## Finding a crystal with a set ionisation energy among films that contain nitrogen

The task was to find, among 8 films that contain nitrogen, one whose ionisation energy was 3.315 eV within 0.100 eV. Candidates were calculated one at a time with HSE06 in VASP 6.6.1. The geometries used here came from an earlier relaxation with r2SCAN. Each candidate's band gap, taken from earlier calculations, is given in the table.

| candidate | crystal structure | film | band gap (eV) |
|---|---|---|---|
| NbN(110) | I4_1md | 7.1 Å | 0.54 |
| ScN(110) | zinc blende | 6.8 Å | 2.39 |
| ScInN2(110) | P4/mmm | 6.8 Å | 0.56 |
| BN(10-10) | wurtzite | 4.4 Å | 5.60 |
| CaPdBN(100) | P4/nmm | 13.1 Å | 0.31 |
| Al5GaN6(10-10) | P31m | 14.1 Å | 4.23 |
| In5AsP3N(010) | Imm2 | 8.2 Å | 0.98 |
| Si2GeN4(010) | P2_1/m | 5.9 Å | 2.91 |

The choice was guided by earlier results for films that contain nitrogen: a larger band gap mostly went with a higher ionisation energy.

The first candidate was Al5GaN6(10-10), with an ionisation energy of 6.640 eV. The value exceeded the target, so we moved to a smaller band gap and took CaPdBN(100) (0.31 eV), which gave 3.285 eV. This was the crystal being looked for, and the search ended there.